### Searching among crystals of four elements for a chosen effective hole mass

This section asks which of 9 crystals of four elements reaches an effective hole mass of 1.0 mₑ, to within 0.1 mₑ. Candidates are calculated one by one with PW91 in GPAW 26.7.0. The geometries used here come from an earlier relaxation with PBEsol. The candidates are listed below together with their band gap. Each value is taken from earlier calculations.

| candidate | structure | band gap (eV) |
|---|---|---|
| BaTi2SnO6 | P4/mmm | 1.0 |
| HfTiSe2S2 | C2 | 1.3 |
| NaMgHBr2 | P2/m | 3.7 |
| LaYAl2O6 | R32 | 4.6 |
| Zn2Cd2SeS3 | Fmm2 | 1.2 |
| Zn2Cd2SeS3 | Cm | 1.1 |
| NaLiGa2Te4 | P-42c | 0.9 |
| HfSnSe2S2 | C2 | 1.0 |
| Zn3PbTe2Se2 | Cm | 0.8 |

Earlier results for crystals of four elements point to a relation between band gap and effective hole mass. A larger band gap mostly comes with a larger effective hole mass. The search is guided by this relation. The first candidate is BaTi2SnO6. Its effective hole mass comes out as 0.5 mₑ. A result that is too low calls for a larger band gap. The candidate NaMgHBr2 has 3.7 eV. It yields 1.2 mₑ. The result is above the target. The next candidate, HfTiSe2S2, has a smaller band gap of 1.3 eV and gives 0.9 mₑ. After three runs, HfTiSe2S2 is found to meet the target, with 0.9 mₑ.